We look for the thickness of a film with (110) faces that brings the mean nearest-neighbour distance of MgO (rock salt) to 2.069 Å, allowing a deviation of 0.003 Å. Each run uses PET-OMAD-S in UPET. Keep in mind that the crystal can be computed at 6, 9, 12 and 15 Å only.

The search begins with a run at 12 Å, which gives 2.058 Å.
Since the result is too low and one point alone does not give a direction, a second run follows at 9 Å. The result is 2.041 Å.
The value moved away from the target. We therefore turn around and calculate at 15 Å, which gives 2.068 Å.
Since this value lies within the tolerance, no further run is needed.